Finding the biaxial strain in the (001) plane that gives Zr2HfTiO8 (Pm) a target mean nearest-neighbour distance

Target: a mean nearest-neighbour distance of 1.9257 Å ± 0.0010 Å for Zr2HfTiO8 (Pm). The setting varied is biaxial strain in the (001) plane, and each run is a PBEsol calculation in VASP 6.6.1. The available settings are limited to -3, -1.5, 0, +1.5 and +3 %.

Starting at 0 %, the value obtained is 1.9305 Å. The value so far is too high. Since stretching a crystal usually moves its atoms apart, the next run used -3 %, which gave 1.9174 Å. A straight line through the last two runs reaches the target at about -1.1 %. The nearest available setting is -1.5 %, which gives 1.9250 Å. The value is accepted, being within the tolerance, and the search ends.